Goal of this workflow: a lattice parameter a of 5.953 Å (within 0.007 Å) for Ba3Nb2O8 (R-3m), reached by adjusting the share of Ba replaced by Sr. Each run is a SevenNet-l3i5+D3(BJ) calculation in SevenNet. Calculations are possible at 0, 33.3, 66.7 and 100 %, and at no other settings.

At 66.7 %, the first calculation comes out at 6.003 Å.

Too high so far. A second run at 0 % will show which direction to take, and it gives 6.084 Å.

That moved away from the target. We go the other way, to 100 %, and get 5.952 Å.

This is within the tolerance of the target, so the search stops here.

Exactly 5.953 Å would correspond to about 99.3 %, going by interpolation between the runs.